At which strain along [010] under uniaxial stress does the uniaxial stress of Si5Ge6Sn (Pmm2) reach -1.5 GPa? A deviation of 0.2 GPa is allowed. The runs use LDA in CP2K. The settings at which a calculation may be performed are restricted to -1.5, -0.75, +0.75 and +1.5 %.

A first calculation at +0.75 % gives 1.1 GPa.

So far the result was too high. It is known that more stretching needs more tensile stress. That pointed to -0.75 % as the next setting. The run gave -1.1 GPa.

The direction was right. The step was too short. So -1.5 % is next, and it gives -2.3 GPa.

Between -1.5 % and -0.75 % there is no other setting. The target, -1.5 GPa, falls between their results. Neither is close enough. The best result is -1.1 GPa, from -0.75 %. Interpolating linearly gives an estimate of about -1.00 %.